### Crystals that contain caesium with a desired band gap

The target is a band gap of 3.07 eV within 0.10 eV. Candidates are 14 crystals that contain caesium, calculated successively with PBE+D3(BJ) in VASP 6.6.1. The underlying crystal structures were obtained by relaxation with PBE. Already known for all candidates is the mean atomic mass, shown below.

| candidate | structure | mean atomic mass (u) |
|---|---|---|
| CsGaS2 | C2/c | 66.7 |
| CsAgF3 | I4/mcm | 59.6 |
| Cs2Au2I3Br3 | Fmm2 | 128.0 |
| CsRbGe2Br6 | P4/mmm | 84.3 |
| CsAuI3 | I4/mmm | 142.1 |
| Cs2GaAgCl6 | P-3m1 | 65.6 |
| CsAuBr3 | I4/mmm | 113.9 |
| CsNa2BO3 | Pmmn | 34.0 |
| Cs4PbCl6 | R-3c | 86.5 |
| Cs2O | R-3m | 93.9 |
| Cs2Ga2Cl3F3 | R3m | 56.9 |
| CsRbPb2Br6 | P4/mmm | 111.2 |
| Cs3La3Si2I4 | Cc | 114.9 |
| CsBi | P2_1/c | 170.9 |

Earlier results show that crystals that contain caesium with a higher mean atomic mass mostly have a smaller band gap. The selection follows this trend.

CsAuBr3 is tried first, with a band gap of 0.66 eV.

This is too low, so a crystal with a lower mean atomic mass follows: Cs2Ga2Cl3F3 (56.9 u), giving 3.12 eV.

This crystal meets the target of 3.07 eV, ending the search after two runs.